Search over share of Al replaced by Ga for a target band gap in AlN (rock salt)

The aim here is to find the share of Al replaced by Ga at which the band gap of AlN (rock salt) reaches 2.5 eV within 0.1 eV, using HSE06 calculations in VASP 6.6.1. Before these calculations, all structures were relaxed with PBEsol. Runs are available at 0, 25, 50, 75 and 100 % and at no other settings, which means the setting in question can only be one of these.

A first calculation at 100 % yields 1.9 eV. With the first run placed at an extreme setting and its result too low, the remaining choices all lay on one side of it. The search therefore continued with 75 %, and the result there was 2.2 eV. A linear estimate from the last two results places the target near 50 %. The closest setting available is 50 %, where the value is 2.5 eV. Since the value is within the tolerance, the search ends at this run, having used three runs in total.